## The band gap of crystals of space group P6_322 that contain oxygen and the search for a target value

The question is which of 8 crystals of space group P6_322 that contain oxygen has a band gap within 0.200 eV of 3.227 eV. Calculations with PBEsol in the unnamed code are made for one candidate after another.

The table below lists the mean nearest-neighbour distance for each candidate. The values come from earlier calculations.

```
candidate	mean nearest-neighbour distance (Å)
CO2	1.378
BaAl2O4	1.909
Ni3O	1.930
SiO2	1.613
RuO3	1.878
SnO2	1.933
GeO2	1.738
BaGa2O4	1.978
```

The choice of candidates rests on earlier results for crystals of space group P6_322 that contain oxygen. In these, the band gap is mostly smaller where the mean nearest-neighbour distance is larger.

The search starts with BaAl2O4, which gives 3.954 eV.

Since the result is too high, BaGa2O4 is chosen next for its larger mean nearest-neighbour distance of 1.978 Å. It yields 3.093 eV.

This crystal is therefore the one that was sought.